A search among films with (110) faces that contain copper for a crystal with a given work function

Which of 11 films with (110) faces that contain copper has a work function of 3.26 eV, within 0.04 eV? We answer this by calculating one candidate at a time with r2SCAN in the unnamed plane-wave code.

Earlier calculations already give the mean nearest-neighbour distance for every candidate. These values are collected in the following table.

```
candidate         crystal structure                     film  mean nearest-neighbour distance (Å)
Hf4CuAu(110)                      –   9 Å, Cu at the surface                                 2.76
CuSn4(110)                     Ccce                    5.6 Å                                 2.68
Al2Ni3Cu3Sn(110)                  –  12 Å, Sn at the surface                                 2.44
Al2CuRu(110)                 P4/mmm                    4.3 Å                                 2.54
YCu(110)                  CsCl type                   14.5 Å                                 2.86
Al2NiCu(110)                 P4/mmm                    8.2 Å                                 2.46
Cu2TeSe(110)                      –   8 Å, Te at the surface                                 2.39
SrCu2Sb2(110)                P4/nmm                    6.8 Å                                 2.75
Cu7Sb2(110)                       –  11 Å, Sb at the surface                                 2.52
NiCuAgSn(110)                 F-43m                    4.4 Å                                 2.58
ZnCuAgPt(110)                     –   9 Å, Ag at the surface                                 2.60
```

The choice is guided by earlier results for films with (110) faces that contain copper. In those, crystals with a larger mean nearest-neighbour distance mostly show a smaller work function.

1. We start with SrCu2Sb2(110) and obtain a work function of 4.14 eV.
2. The result is above the target. We therefore choose a candidate with a larger mean nearest-neighbour distance, namely YCu(110) (2.86 Å), and obtain 3.25 eV.

That meets the target of 3.26 eV, so the search stops with this crystal.